The film height of ZnCdCl4 (single layer) as a function of the biaxial strain in its plane

Using MACE with MACE-MPA-0, we search for the biaxial strain in its plane at which the film height of ZnCdCl4 (single layer) comes to 2.82 Å within 0.01 Å. The choice is restricted to the settings 0, +1.2, +2.4 and +3.6 %, since runs are possible at these values only.

The first run, at +1.2 %, gives 2.78 Å. This is too low, and a single run does not show which way to go, so a second run follows at +3.6 %. It gives 2.69 Å. A linear estimate from the last two results puts the target near +0.1 %. We therefore run at 0 %, the closest available setting, and obtain 2.82 Å. This is close enough to the target of 2.82 Å, within the tolerance, and the search ends after three runs.